For GeBi3SbTe7 (P3m1), the task is to tune the biaxial strain in the (0001) plane until the band gap is 0.34 eV, within 0.01 eV. Each setting is calculated with rVV10 in Quantum ESPRESSO. The calculations can be done at -2.25, -1.5, -0.75 and 0 % and at no other settings.

The search begins at 0 %, with a result of 0.30 eV.

The first run already used the setting at the end of the range, and its value came out too low. Only settings on one side remain, so the next run used −0.75 %, which gave 0.34 eV.

This result is inside the tolerance, so the search is complete.